## Determination of the share of Se replaced by I that sets the distance to the site's neighbours of As2Se3 (sheet)

Question: at which share of Se replaced by I does the distance to the site's neighbours of As2Se3 (sheet) reach 2.4441 Å, within 0.0300 Å? Calculations with PBEsol in VASP are used to answer it. The available settings are restricted to 0, 5.56, 8.33 and 16.67 %.

The first run, at 5.56 %, gives 2.7697 Å. The result exceeds the target, and one run gives no direction. The second run, at 8.33 %, yields 2.7916 Å.

The last step moved the value away from the target. The next run is at 0 %, on the other side, and gives 2.4284 Å. That lies within the tolerance, so no further run is needed. Total: three runs. Between the runs, the interpolated setting for exactly 2.4441 Å is about 0.26 %.